Calculations with PBE+D4 in CP2K 2026.2 are used to identify which of 14 films with (11-20) faces has an ionisation energy of 5.951 eV, to within 0.060 eV. They are done one candidate at a time. The calculations use structures that had previously been relaxed with PBEsol. The following table gives the band gap of the candidates, as obtained in earlier calculations.

```
candidate           crystal structure   film  band gap (eV)
AlBiO3(11-20)                     R3c  8.0 Å           2.13
Mg3Te2S(11-20)                   P3m1  4.4 Å           2.66
AlGaPN(11-20)                    P3m1  5.3 Å           1.08
Al3Ga2SbAs4(11-20)                R3m  4.1 Å           1.67
GaInSb2(11-20)                    R3m  4.5 Å           1.04
GaAl3N4(11-20)                   P3m1  6.3 Å           2.58
CaSb2O6(11-20)                  P-31m  5.3 Å           1.75
BaCa2S3(11-20)                  P-3m1  6.2 Å           1.46
GaAlN2(11-20)                    P3m1  6.3 Å           2.30
Ga2AsP(11-20)                    P3m1  7.8 Å           1.57
InAlN2(11-20)                    P3m1  8.3 Å           1.06
GaIn4As5(11-20)                   R3m  8.5 Å           0.96
GaAs(11-20)                  wurtzite  4.0 Å           1.78
LiAgF2(11-20)                P6_3/mmc  7.3 Å           1.87
```

Earlier results for films with (11-20) faces show that those with a larger band gap mostly have a higher ionisation energy. This guides the choice of the next candidate.

The search opens with InAlN2(11-20). Its ionisation energy is 5.307 eV. Too low. We move to a larger band gap and take Ga2AsP(11-20), whose band gap is 1.57 eV. The result is 5.259 eV. For Ga2AsP(11-20), the value moved away from the target, contrary to the rule of thumb. Evidently the band gap does not decide the outcome alone, and the search goes on. Since the value lies below the target, AlBiO3(11-20) follows, with its larger band gap of 2.13 eV. It yields 5.747 eV. According to a straight line through the last two points, the target lies at a band gap of about 2.36 eV. The remaining candidate closest to this is GaAlN2(11-20) (2.30 eV), giving 5.847 eV. A straight line through the last two results puts the target at a band gap of about 2.48 eV. Of the remaining candidates, GaAl3N4(11-20) comes nearest (2.58 eV), and it gives 5.876 eV. The result falls short of the target. The next candidate therefore has a larger band gap: Mg3Te2S(11-20) (2.66 eV), which gives 5.923 eV. Since this is within the tolerance, this crystal is the one that was looked for.